### Finding a wanted density of states near the Fermi level among crystals of three elements

Here we go through 9 crystals of three elements, calculating the density of states near the Fermi level of one at a time with RPBE in Elk 10.4.9, until one reaches 1.359 states/eV per atom within 0.040 states/eV per atom. Structure relaxation had been done separately, with LDA.

The mean atomic mass is already known for every candidate and is listed below.

\begin{tabular}{lr}
\hline
candidate & mean atomic mass (u) \\
\hline
InAuPd2 (Heusler) & 131.16 \\
MnFeNi (P3m1) & 56.49 \\
AuPd2Bi (Heusler) & 154.70 \\
Nb3V3Sn2 (R32) & 83.62 \\
GaSbN2 (P-4m2) & 54.87 \\
MnFePd (P3m1) & 72.40 \\
MnFeCo (P3m1) & 56.57 \\
AuHgPd2 (Heusler) & 152.60 \\
MnFePt (P3m1) & 101.95 \\
\hline
\end{tabular}

The choice is guided by a trend seen in earlier results for crystals of three elements: a higher mean atomic mass mostly means a lower density of states near the Fermi level.

First we calculate AuPd2Bi and obtain 0.344 states/eV per atom.

Since the value is too low, we move to MnFePd, which has a lower mean atomic mass (72.40 u). The result is 1.212 states/eV per atom.

Linear estimation from the last two results points to a mean atomic mass of about 58.46 u. Next is MnFeCo, closest at 56.57 u, giving 1.351 states/eV per atom.

This crystal meets the target of 1.359 states/eV per atom, so the search stops after three runs.